Target: a band gap of 1.039 eV for CaC2 (I4/mmm), within 0.009 eV. Variable: biaxial strain in the (110) plane. Method: WC in GPAW 26.7.0. All crystal structures come from a prior relaxation with PBEsol. The available settings are limited to -3.6, -2.4, -1.2 and 0 %.

Starting at 0 %, the calculation gives 1.095 eV.

Run one sat at the edge of the available settings and came out too high. With one side left to search, -2.4 % is next. Result: 0.979 eV.

By a linear estimate the target lies at about -1.2 %. The next run is at the nearest available setting, -1.2 %: 1.042 eV.

The result lies within tolerance. Total: three runs.